# Searching crystals of space group Pm for a given band gap

Target: a band gap of 0.79 eV, within 0.10 eV. Candidates: 8 crystals of space group Pm. Each is calculated in turn with vdW-DF-cx, using VASP 6.6.1. Before these calculations, each structure was relaxed with PBEsol. The mean atomic mass of each candidate is already known:

```
candidate    mean atomic mass (u)
Rb2PNO6                        31
Ta2NbAs2P                     106
Ta2NbPO2                       86
InCuAgSn                      101
K2PNO6                         22
Na2PNO6                        19
Cs2PNO6                        41
MgCd3TeSe2S                    85
```

Guide: among crystals of space group Pm, earlier results link a higher mean atomic mass with a smaller band gap in most cases.

The search starts with Na2PNO6, which gives 3.14 eV. The value exceeds the target, so the choice moves to a higher mean atomic mass. MgCd3TeSe2S (85 u) gives 0.82 eV. This matches the target of 0.79 eV, so this crystal is the one sought. The search ends after two runs.